### Tuning the mean nearest-neighbour distance of InAs (zinc blende) through the share of As replaced by P

Our task concerns InAs (zinc blende). We look for the share of As replaced by P at which its mean nearest-neighbour distance is 2.575 Å, within 0.005 Å. The calculations use LDA and run in CP2K 2026.2. Keep in mind that only a few settings are available. They are 0, 25, 50, 75 and 100 %.

The first run is at 50 %. It gives 2.560 Å. This value is too low. One run does not tell us which way to go. So we make a second run at 25 %, which gives 2.575 Å. 25 % is the answer. It gives 2.575 Å, which meets the target of 2.575 Å. This took two runs.